This page follows a search among 14 crystals of space group P4/nmm for an effective hole mass of 1.0 mₑ, within 0.1 mₑ. Each candidate gets its own PBEsol calculation in VASP 6.6.1.

Previous calculations supply the band gap for all candidates. We list them here.

| candidate | band gap (eV) |
|---|---|
| CsMgBi | 0.55 |
| NaLiSe | 2.45 |
| ScInN2 | 0.40 |
| NaLiTe | 2.29 |
| RbCdP | 0.50 |
| CsLiSe | 2.39 |
| CsNaS | 2.53 |
| Li2TiGeO5 | 3.59 |
| BaCdPF | 1.05 |
| KTiBiO4 | 2.15 |
| SrCdSbF | 0.70 |
| NaSrP | 0.30 |
| NaMgAs | 1.01 |
| CsKScAgCl6 | 3.11 |

Earlier results for crystals of space group P4/nmm show that those with a larger band gap mostly have a larger effective hole mass. We use this to guide the choice.

The first candidate is RbCdP, and its effective hole mass comes out as 0.5 mₑ. The value falls short, and KTiBiO4 (band gap 2.15 eV, which is larger) comes next, giving 1.0 mₑ. This is the crystal we look for, and no further candidates are needed.